**Adjusting the band gap of InB3N4 (P-43m) by biaxial strain in the (001) plane**

Using GFN1-xTB in tblite 0.8.0, we look for the biaxial strain in the (001) plane at which InB3N4 (P-43m) reaches a band gap of 3.886 eV, allowing a deviation of 0.010 eV. It is worth keeping in mind that the runs are limited to a fixed set of settings, namely -0.75, 0, +0.75 and +1.5 %.

The first run, at 0 %, gives 3.833 eV. Too low, then. To learn which way to go, a second run is made at +0.75 %, and it gives 3.712 eV. The direction was wrong, and we switch to -0.75 %, on the other side. There the value is 3.885 eV. The result therefore meets the target of 3.886 eV within the tolerance, and we end the search.